Goal: find the biaxial strain in the (010) plane at which the effective hole mass of Mo2Se3S (Imm2) reaches 0.742 mₑ, within 0.010 mₑ. Calculations with LDA in CP2K 2026.2 are used to answer this. We can run at -1, 0, +1 and +2 %, with nothing in between.

Starting point +1 % yields 0.766 mₑ.

That is too high, and one run does not show which way to move, so a second run goes at +2 %. It gives 0.715 mₑ.

Neither +1 % nor +2 % comes within tolerance of the target, although the two neighbours bracket 0.742 mₑ. Of the two, +1 % is closer, at 0.766 mₑ. By linear interpolation the target would sit at about +1.5 %.